# Tuning the maximum zone-centre phonon frequency without LO shift of SnS2 (CdI2 type) by pressure

For SnS2 (CdI2 type) I looked for the pressure that gives a maximum zone-centre phonon frequency without LO shift of 337.19 cm⁻¹, accepting a deviation of up to 0.50 cm⁻¹. The calculations were done with PBE+D3(BJ) in ABINIT. Runs are available only at 0, 1.5, 3, 4.5 and 6 GPa.

The first run, at 0 GPa, gives 332.62 cm⁻¹. I began at one end of the available settings. The value was too low, so the only settings left to try were on one side, and I continued with 1.5 GPa. It gave 334.88 cm⁻¹. A linear estimate from the last two points puts the target near 3.0 GPa. I ran the closest setting, 3 GPa, and got 337.17 cm⁻¹. This is close enough to the target of 337.19 cm⁻¹, and the search ends after three runs.

The complete run log, in order of execution, is as follows.

| pressure (GPa) | max. phonon at Γ, no LO shift (cm⁻¹) |
|---|---|
| 0 | 332.62 |
| 1.5 | 334.88 |
| 3 | 337.17 |